# CuAgI2 (P3m1): the thickness of a film with (11-20) faces needed for a target electron affinity

For CuAgI2 (P3m1), the thickness of a film with (11-20) faces is sought that brings the electron affinity to 3.48 eV, within 0.02 eV, using PBEsol calculations in VASP. The accessible settings are limited to 4.3, 6.5, 8.6 and 10.8 Å.

The first run, at 10.8 Å, gives 3.63 eV. Starting from an end of the range gave a value that was too high. All remaining settings lie on one side, and 6.5 Å is next. The result is 3.43 eV. Since the target falls between the values at 6.5 Å and 10.8 Å, the run at 8.6 Å, between them, comes next and gives 3.47 eV. The result lies close enough to 3.48 eV, within the tolerance, and the search is complete.